Using PBE+D3(BJ) in GPAW, we calculate the band gap of 13 crystals that contain zinc one at a time until one comes to 2.6 eV, within 0.1 eV. The formation energy of each candidate is known from earlier calculations and is listed below.

<table>
<tr><th>candidate</th><th>formation energy (eV/atom)</th></tr>
<tr><td>ZnGeN2 (R3m)</td><td>-0.066</td></tr>
<tr><td>ZnSiO3 (C2/m)</td><td>-2.006</td></tr>
<tr><td>ZnSnTe2 (R3m)</td><td>-0.198</td></tr>
<tr><td>Zn3SeS2 (P3m1)</td><td>-0.799</td></tr>
<tr><td>ZnCu2GeTe4 (I-42m)</td><td>-0.111</td></tr>
<tr><td>ZnSnS3 (P3m1)</td><td>-0.556</td></tr>
<tr><td>Zn3Bi2S2Cl8 (C2/m)</td><td>-0.983</td></tr>
<tr><td>Zn2GeP2Cl2 (C2)</td><td>-0.306</td></tr>
<tr><td>ZnPbSeS (P3m1)</td><td>-0.495</td></tr>
<tr><td>ZnHg2Te3 (P3m1)</td><td>-0.186</td></tr>
<tr><td>Zn2HgTe3 (P6_3mc)</td><td>-0.265</td></tr>
<tr><td>ZnHgI4 (P-4m2)</td><td>-0.721</td></tr>
<tr><td>Zn2SeS (P6_3mc)</td><td>-0.758</td></tr>
</table>

We choose with a rule drawn from earlier results for crystals that contain zinc: a higher formation energy mostly means a smaller band gap.

The search begins with ZnSnTe2, which gives 0.2 eV. Since this falls short, we choose a candidate with a lower formation energy, namely Zn3Bi2S2Cl8 (-0.983 eV/atom). Its result is 2.7 eV. That matches 2.6 eV within the tolerance, so this crystal is the one sought, found after two runs.